We searched 10 crystals that contain molybdenum for a Young's modulus of 212.2 GPa (within 9.0 GPa). The Young's modulus of each candidate was computed in turn with PET-OMat-S in UPET. For reference, the table below lists the formation energy of each candidate, taken from earlier calculations.

| candidate | structure | formation energy (eV/atom) |
|---|---|---|
| TaW5Mo2 | I4/mmm | -0.0483 |
| NiCu2Ru3Mo2 | C222 | 0.1489 |
| Al5AgWMo | P4/mmm | -0.0695 |
| MoSi | CsCl type | -0.0969 |
| RhRu3W2Mo2 | Pm | 0.0430 |
| Cr2WMoN4 | Fmm2 | -0.4341 |
| CrMoSb4 | P2 | 0.1625 |
| WMo2N3 | P6_3/mmc | -0.4186 |
| NbW2Mo | P4mm | -0.0604 |
| W4MoN5 | P-6m2 | -0.2515 |

In earlier results for crystals that contain molybdenum, candidates with a higher formation energy mostly had a lower Young's modulus, so we let the formation energy steer the search. First in line is TaW5Mo2. Its Young's modulus is 306.3 GPa. This is too high, so we turn to a crystal with a higher formation energy: NiCu2Ru3Mo2, whose formation energy is 0.1489 eV/atom. It gives 179.1 GPa. The last two results, joined by a straight line, suggest a formation energy of about 0.0976 eV/atom. Among the remaining crystals, RhRu3W2Mo2 with 0.0430 eV/atom is closest. Its result is 220.9 GPa. This meets the target of 212.2 GPa within the tolerance, so the search ends with this crystal.